We look for the strain along [100] under uniaxial stress at which the band gap of SrCa2Ti3O9 (Amm2) reaches 2.32 eV within 0.02 eV, and answer this with PBEsol calculations in VASP 6.6.1. Only the settings -4.5, -3, -1.5 and 0 % are open to calculation.

At -4.5 %, the first run yields 2.37 eV. A first result above the target at the outermost setting leaves only one direction open. The search therefore turns to -1.5 % and finds 2.16 eV. The target lies between the results at -4.5 % and -1.5 %, so we try -3 %, which lies between them, and obtain 2.25 eV. The search ends without a match. Between -4.5 % and -3 % the results pass 2.32 eV, but neither is close enough. The best of them is -4.5 %, which gives 2.37 eV. Interpolating linearly between the two results gives roughly -3.9 % for the target.